Finding the biaxial strain in the (001) plane that gives LuBi2ClO4 (P4/mmm) the minimum direct gap I want

The question is at which biaxial strain in the (001) plane the minimum direct gap of LuBi2ClO4 (P4/mmm) reaches 2.948 eV, within 0.010 eV, and HSE06@PBE calculations in GPAW 26.7.0 are used to find it. The crystal structures were relaxed beforehand with PBE. The calculations can only be done at -1.5, -1, -0.5 and 0 %, not at values in between.

At 0 %, the first result is 2.877 eV. The first run used the setting at the very end of the range, and its result was too low, so the search continued with the settings on the only side left, beginning with -0.5 %. It gave 2.947 eV. That falls within the tolerance, so no further runs are needed.